## Which biaxial strain in the (0001) plane gives Al4NiPt3 (R3) the wanted maximum zone-centre phonon frequency without LO shift

The aim is the biaxial strain in the (0001) plane at which the maximum zone-centre phonon frequency without LO shift of Al4NiPt3 (R3) comes to 376.1 cm⁻¹, within 0.8 cm⁻¹. The runs use r2SCAN in the unnamed plane-wave code. Calculations are available only at -0.5, 0, +0.5 and +1 %.

The first run, at +1 %, gives 360.2 cm⁻¹. An extreme setting was tried first and returned a value below the target. The search continues on the one side left, with 0 %, which gives 371.0 cm⁻¹. By a linear estimate the target lies at about -0.47 %. The run at -0.5 %, the nearest setting, gives 376.5 cm⁻¹. The value falls within the tolerance, and no further runs are needed.